# Finding a target band gap in crystals that contain tin

The task is to find, among 11 crystals that contain tin, a crystal with a band gap of 1.093 eV, give or take 0.080 eV. We compute the candidates one by one with HSE06 in PySCF 2.15.1. Before the calculations, the structures were relaxed with PBEsol. The mean atomic mass of each candidate is already known:

| candidate | mean atomic mass (u) |
|---|---|
| ZrTiPd2Sn2 (P-4m2) | 98.2 |
| CdGe2SnN4 (Cm) | 54.1 |
| SnPbTe2 (R-3m) | 145.3 |
| Sr3SnO (Pm-3m) | 79.5 |
| HfPdSn (half-Heusler) | 134.5 |
| ZrPdSn (half-Heusler) | 105.5 |
| CsSnBr3 (cubic perovskite) | 98.3 |
| GeSnTe2 (R-3m) | 111.6 |
| SiSn (P3m1) | 73.4 |
| SnO2 (rutile) | 50.2 |
| K2GeSnO4 (C2) | 41.7 |

Among crystals that contain tin, mean atomic mass and band gap mostly move in opposite directions: a higher mean atomic mass tends to mean a smaller band gap. This guides our choice.

We calculate HfPdSn first and get 0.647 eV. Since the result is too low, the next candidate has a lower mean atomic mass: GeSnTe2, at 111.6 u, giving 0.320 eV. GeSnTe2 does not follow the rule of thumb and lands further off. The mean atomic mass is not the whole story. We go on. Since the result is too low, the next candidate has a lower mean atomic mass: Sr3SnO, at 79.5 u, giving 0.000 eV. The result for Sr3SnO moved away from the target, against the rule of thumb. So the mean atomic mass is not all that counts. We continue. Since the result is too low, the next candidate has a lower mean atomic mass: K2GeSnO4, at 41.7 u, giving 3.524 eV. A line through the last two points suggests a mean atomic mass of roughly 67.8 u. Among those left, SiSn is closest at 73.4 u and gives 1.044 eV. This is the crystal we wanted. We stop here.